At which biaxial strain in the (001) plane does the volume per atom of Zn3Hg2Te4Se (Imm2) reach 29.991 Å³, within 0.070 Å³? Calculations with Stillinger-Weber in LAMMPS answer this. Values are available at -3, -1.5, 0, +1.5 and +3 %. Other settings have no entries.

We start at 0 %. This gives 29.249 Å³. Because stretching a crystal usually gives it more volume, a value that is too low calls for a move to +3 %. The run with +3 % gives 29.964 Å³. That is within the tolerance. In total the search took two runs.